Finding the thickness of a film with (110) faces that gives BN (zinc blende) a chosen electron affinity

The question is which thickness of a film with (110) faces brings the electron affinity of BN (zinc blende) to 4.140 eV, within 0.001 eV. Calculations with WC in GPAW answer it. Before these calculations, each structure was relaxed with PBEsol. The available settings are 5.1, 7.6, 10.2 and 12.7 Å. No others can be run.

Run one is at 5.1 Å. It gives 3.927 eV.

The first setting lay at the edge of the range. The resulting value was too low. The search could only continue in one direction. It continued with 7.6 Å. The value there is 4.113 eV.

The last step went the right way, but not far enough. The next run goes further, to 10.2 Å. It gives 4.137 eV.

The result moved toward the target but did not reach it. A further step, to 12.7 Å, gives 4.140 eV.

This meets the target of 4.140 eV within the tolerance. The search stops after four runs.

The runs are collected below. They are listed in the order they were carried out.

```
thickness (Å)  electron affinity (eV)
5.1                             3.927
7.6                             4.113
10.2                            4.137
12.7                            4.140
```